# Locating the strain along [100] under uniaxial stress at which HfMoO5 (Pm) attains a given volume per atom

The aim was to find the strain along [100] under uniaxial stress for which HfMoO5 (Pm) has a volume per atom of 13.148 Å³, to a tolerance of 0.020 Å³. Calculations were carried out with PET-OMAD-S+D3(BJ) in UPET. Runs are available at -1.5, 0, +1.5 and +3 % and at no other settings.

The first run was performed at +1.5 % and gave 13.258 Å³. The value obtained so far was too high. Since stretching a crystal usually gives it more volume, the next run used 0 %, which gave 13.153 Å³. The result is within the tolerance, and no further runs were needed. In total the search took two runs.